Target: a formation energy of −0.64 eV/atom, within 0.07 eV/atom. Candidates: 10 crystals that contain gallium. Method: r2SCAN+D3(BJ) in the unnamed plane-wave code, one candidate at a time.

The following table gives the known volume per atom of the candidates. All values are from earlier calculations.

```
candidate	volume per atom (Å³)
Al2GaAg3O6 (C2/m)	11.194
Ga2In2AsN3 (P3m1)	16.102
Ga3InTe4 (P3m1)	31.674
GaIn2AsP2 (Cc)	24.257
Ga4Te3S (Cm)	28.235
Ga2CdBi2 (Cmmm)	26.125
GaAlP2 (I-42d)	20.156
Ga6AsN5 (P31m)	12.730
LaGaO3 (Imma)	11.681
AlGa2In3P6 (C2)	22.618
```

The choice follows a trend seen in earlier results for crystals that contain gallium. When the volume per atom is larger, the formation energy is mostly higher too.

Candidate 1 is Ga4Te3S, with a result of −0.48 eV/atom. Too high. We pick a candidate with a smaller volume per atom, Ga2CdBi2 (26.125 Å³). The result is 0.22 eV/atom. Ga2CdBi2 goes the wrong way. The volume per atom alone does not decide the result. We continue. To bring the value down, we picked GaAlP2, with a smaller volume per atom of 20.156 Å³, and obtained −0.62 eV/atom. This crystal meets the target of −0.64 eV/atom. The search ends here.